The task: find the biaxial strain in the (0001) plane that gives In6WO12 (R-3) a band gap of 1.72 eV, within 0.02 eV. We calculate with LDA in SIESTA. Before these calculations we relax all structures with PBEsol. The runs exist for 0, +1.5, +3 and +4.5 %, and for no other settings.

The first run, at 0 %, gives 1.95 eV. The first run used a setting at one end of the range and gave a value that is too high. Only settings on one side remain. The next run therefore uses +1.5 %, which gives 1.83 eV. Fit a straight line to the last two points. It predicts the target at about +2.9 %. At +3 %, the nearest setting, we obtain 1.71 eV. We are within the tolerance now, and the search stops after three runs.